The aim is to find the biaxial strain in the (001) plane that gives Ba2Mn2BiSb3 (I4mm) a volume per atom of 31.810 Å³, within 0.100 Å³. This is worked out with a series of calculations using PET-OMat-S in UPET 0.3.1. The choice is limited to the settings that can actually be calculated, namely -3, -1.5, 0, +1.5 and +3 %.

The first run, at 0 %, gives 31.394 Å³. With the current value too low, we can use a simple physical fact. Stretching a crystal usually gives it more volume. Following this, the search moves to +3 % and obtains 32.287 Å³. The last two runs, joined by a straight line, reach the target at roughly +1.4 %. So the next run is at +1.5 %, the nearest setting available, giving 31.817 Å³. That is within the tolerance, so the search ends here after three runs.

Here is the full list of runs, set out in the order in which they were made.

```json
[
  {"strain (%)": 0, "volume per atom (Å³)": 31.394},
  {"strain (%)": 3, "volume per atom (Å³)": 32.287},
  {"strain (%)": 1.5, "volume per atom (Å³)": 31.817}
]
```